## Volume per atom of SrO (rock salt) and the share of Sr replaced by Mg required for a given value

The volume per atom of SrO (rock salt) is to be brought to 17.3 Å³, within 0.3 Å³, by adjusting the share of Sr replaced by Mg. Each run is a SevenNet-l3i5+D3(BJ) calculation in SevenNet. The available runs are limited to the settings 0, 25, 50 and 75 %.

The initial run is made at 25 % and gives 15.6 Å³.

The result lies below the target. To learn which way to go, a second calculation is made at 0 %, giving 17.2 Å³.

The result meets the target within the tolerance, and the search stops here, after two runs.